**Finding the biaxial strain in the (100) plane at which SiO2 (rutile) reaches a chosen density**

Using VASP with PBEsol, several runs were made to find the biaxial strain in the (100) plane at which SiO2 (rutile) has a density of 4.155 g/cm³, allowing a difference of 0.007 g/cm³. No settings other than -1.6, -0.8, 0, +0.8 and +1.6 % can be used in the calculations.

The first run, at +0.8 %, gives 4.190 g/cm³.

Because stretching a crystal usually lowers its density, and the value at this point is too high, it makes sense to move to +1.6 %. This run gave 4.153 g/cm³. This is within the tolerance of the target, so the search ends here.